BN (Fmm2): the biaxial strain in the (010) plane is sought at which the minimum optical phonon frequency equals 744.08 cm⁻¹ within 0.50 cm⁻¹. Runs use LDA in SIESTA 5.4.2. The available settings are limited to 0, +1.5, +3 and +4.5 %.

Run 1 at 0 % yields 729.63 cm⁻¹. The first run used the setting at one end of the range, and its value came out too low. That leaves only the settings on one side, so +1.5 % is tried next. It gives 738.73 cm⁻¹.

The last two runs, joined by a straight line, put the target near +2.4 %. The run at +3 %, the closest setting available, gives 743.74 cm⁻¹. This is within tolerance. The search ends.

The table gives every run in chronological order.

| strain (%) | min. optical phonon at Γ (cm⁻¹) |
|---|---|
| 0 | 729.63 |
| 1.5 | 738.73 |
| 3 | 743.74 |